Using GPAW with PBEsol, the search determines the biaxial strain in the (001) plane at which the in-plane stress of Pd4Se (P-42_1c) equals 0.79 GPa, within a tolerance of 0.10 GPa. No runs can be made between the listed settings, which are -1, -0.5, +0.5 and +1 %.

The initial run is made at -1 % and returns -1.42 GPa.
It is known that more stretching needs more tensile stress. With the value so far too low, the workflow continues on the side this indicates and calculates -0.5 %, which yields -0.72 GPa.
A straight line through the last two runs reaches the target at about +0.58 %. The nearest available setting is +0.5 %, which gives 0.75 GPa.
This result lies within the tolerance around the target of 0.79 GPa, so the search stops here after three runs.